The band gap across crystals of four elements: locating a target value

The target is a band gap of 0.5 eV ± 0.1 eV. Among 13 crystals of four elements, candidates are calculated one by one using r2SCAN+D3(BJ) (unnamed code).

Previously calculated mean nearest-neighbour distances for all candidates are as follows.

```
candidate,structure,mean nearest-neighbour distance (Å)
AlGa2In3P6,Cm,2.402
CaCuAuSn2,P2/c,2.724
AlGa2Ag3O6,C2/m,1.973
Bi3SbSe4S2,Pm,2.808
In2CdSnO6,P-6m2,2.065
SnH9C3I,P2_1/m,1.284
SrZnSO,Cmcm,2.226
KNaTa2S6,P4/mmm,2.597
Cd4Hg2Te3Se3,P3m1,2.703
TiMoTe2Se2,P3m1,2.610
In8TeSe6S,Cm,2.636
TiSn3SeS7,Cm,2.501
Ga12Te9Se2S,P31m,2.514
```

The selection is guided by earlier results for crystals of four elements: in these, the band gap mostly falls as the mean nearest-neighbour distance rises. For SrZnSO, the first candidate, the calculated band gap is 2.9 eV. The next candidate, Bi3SbSe4S2, has a larger mean nearest-neighbour distance of 2.808 Å, chosen because the last result was too high. Its result is 0.5 eV. This crystal is therefore identified as the one sought, and no further candidates are examined.